Finding the biaxial strain in the (001) plane that gives GeO2 (rutile) a target density

Which biaxial strain in the (001) plane brings the density of GeO2 (rutile) to 5.89 g/cm³, within 0.02 g/cm³? The answer is sought with rigid-ion Morse in LAMMPS. Calculations are available only at the following settings: -1.5, 0, +1.5 and +3 %.

A first calculation at +1.5 % yields 6.03 g/cm³.

The value so far is too high. Since stretching a crystal usually lowers its density, the next run moves to +3 %, which gives 5.90 g/cm³.

That falls within the tolerance, which ends the search. It took two runs in total.